The question is at which share of Si replaced by Ge the lattice parameter b of Ca3SiO (Imma) reaches 9.4111 Å, within 0.0030 Å. Calculations with PBE+D3(BJ) in CP2K 2026.2 answer it. Each run must use one of the settings 0, 25, 50, 75 and 100 %.

Run one is at 50 %. It gives 9.3999 Å.

The result is too low. A second point is needed to find the direction. At 25 % the value is 9.3875 Å.

By a linear estimate, the target lies near 73 %. The next run uses 75 %, which is nearest. It gives 9.4125 Å.

This is close enough to the target. No further runs are needed.